Picking a crystal with a given band gap from crystals of two elements

The question here is which of 10 crystals of two elements has a band gap of 0.67 eV, within 0.10 eV. We calculate the band gap for one candidate at a time with TPSS in VASP. These calculations start from structures that had already been relaxed with PBE.

Known mean atomic mass of the candidates:

| candidate | mean atomic mass (u) |
|---|---|
| AlN (wurtzite) | 20.5 |
| GaAs (zinc blende) | 72.3 |
| AgIr (P4/mmm) | 150.0 |
| Si13Ge (R3m) | 31.3 |
| Si3Ge (P3m1) | 39.2 |
| FeNi (P4/mmm) | 57.3 |
| Ag2Pt (I4/mmm) | 136.9 |
| Al3Pt2 (P-3m1) | 94.2 |
| GeC7 (P-43m) | 19.6 |
| Pt2Bi (P4/nmm) | 199.7 |

For crystals of two elements, earlier results suggest that the mean atomic mass and the band gap tend to move in opposite directions: a higher mean atomic mass mostly means a smaller band gap. That guides which candidate to try. The first candidate, AgIr, gives 0.00 eV. To bring the value up, we choose a crystal with a lower mean atomic mass, namely Ag2Pt (136.9 u). The result is 0.00 eV. That is too low. The next candidate, Al3Pt2, has a lower mean atomic mass (94.2 u) and gives 0.00 eV. The result is below the target, so we move to a lower mean atomic mass and try FeNi, at 57.3 u. It gives 0.00 eV. That is too low, so we pick a crystal with a lower mean atomic mass next: Si13Ge, whose mean atomic mass is 31.3 u. It gives 0.61 eV. This is close enough to the target of 0.67 eV, so the search ends with this crystal after five runs.